Consider 11 crystals of four elements. Using PBE in Quantum ESPRESSO, we calculate the effective hole mass candidate by candidate until one reaches 3.3 mₑ within 0.1 mₑ.

The minimum direct gap of every candidate is already known from earlier calculations, and the values are collected in the following table.

| candidate | structure | minimum direct gap (eV) |
|---|---|---|
| Pb8Te3Se4S | P3m1 | 1.000 |
| BaIn2SbP | P6_3mc | 0.414 |
| Sc2SnPbO6 | R3 | 2.347 |
| AlGa3In2N6 | P3m1 | 0.532 |
| Y3Sc3GaN7 | R3m | 1.022 |
| In2CdTe2Se2 | C2 | 0.707 |
| RbKIBr | P4/mmm | 3.992 |
| RbLiCu2Te2 | P-3m1 | 0.687 |
| CaLi3MnAs3 | R-3 | 0.438 |
| NaLiSO4 | P6_3 | 4.965 |
| Zn3Cd5SeS7 | R3m | 1.045 |

Among crystals of four elements, earlier results show that a larger minimum direct gap mostly goes with a larger effective hole mass. This trend helps us decide which candidate to try next.

1. We start with Zn3Cd5SeS7, for which the calculation gives 0.4 mₑ.
2. We are below the target and therefore move to a larger minimum direct gap. For RbKIBr, at 3.992 eV, we find 1.3 mₑ.
3. Since the result is too low, we choose NaLiSO4, whose minimum direct gap of 4.965 eV is larger. The calculation gives 3.2 mₑ.

The result meets the condition, so this is the crystal sought, found after three runs.